Search of crystals that contain sulfur for a given band gap

Among 11 crystals that contain sulfur, one with a band gap of 2.4 eV, within 0.1 eV, is sought. Candidates are calculated one at a time with HSEsol in VASP. The crystal structures were relaxed beforehand with r2SCAN.

Each candidate's mean atomic mass is known beforehand and listed below.

| candidate | mean atomic mass (u) |
|---|---|
| ZnBeTeS (R3m) | 58.51 |
| Zn6Te2Se3S (P3m1) | 76.37 |
| Ba2SnPbS4 (P2_1) | 91.10 |
| Cd6Te2Se3S (P3m1) | 99.89 |
| CdPbSeS (I-4m2) | 107.66 |
| ZnS (P6_3mc) | 48.72 |
| Al2TeS (P4/mmm) | 53.41 |
| Hg6Te2Se3S (P3m1) | 143.98 |
| Ca6Si2SO (C2/m) | 34.47 |
| MgZn2S3 (Cm) | 41.87 |
| Mg6Te2Se3S (P3m1) | 55.83 |

For crystals that contain sulfur, earlier results link a higher mean atomic mass mostly to a smaller band gap. The search uses this to choose candidates.

1. The first candidate is Cd6Te2Se3S, with a band gap of 0.8 eV.
2. Since the value is too low, the search moves to a lower mean atomic mass: Mg6Te2Se3S (55.83 u), giving 2.4 eV.

This crystal meets the target 2.4 eV within the tolerance and ends the search after two runs.